## A worked search through crystals that contain sulfur for a given transverse speed of sound

The task is to find which of 13 crystals that contain sulfur has a transverse speed of sound of 1.94 km/s, within 0.08 km/s. For this, the transverse speed of sound of one candidate after another is calculated with PBEsol, using VASP.

The table below gives the volume per atom for each candidate, as obtained in earlier calculations.

```
candidate          volume per atom (Å³)
Mg2SeS (R3m)                       24.3
Zn2SeS (P3m1)                      20.8
Cd4Se3S (P-43m)                    27.3
NbSF2 (P4/mmm)                     19.2
RhS2 (Pa-3)                        15.1
TlBiS2 (R-3m)                      26.1
MgGeSnS3 (P3m1)                    20.3
NaCu3S2 (C2/m)                     15.9
ZrHfSi2S2 (Imma)                   16.4
Sr4Te3S (Pm-3m)                    34.0
In2Cu2SeS3 (C2)                    21.6
Li8SO3 (Pm-3m)                      9.7
Pb5Se3S2 (I4/mmm)                  27.4
```

Among crystals that contain sulfur, a larger volume per atom has mostly been found together with a lower transverse speed of sound in earlier results. The search is guided by this rule. To begin with, the transverse speed of sound of Mg2SeS is calculated. It is 2.46 km/s. A larger volume per atom should bring the value down, so Pb5Se3S2 is chosen, with 27.4 Å³. Its result is 1.96 km/s. With this crystal the target is reached, so no further candidates need to be calculated.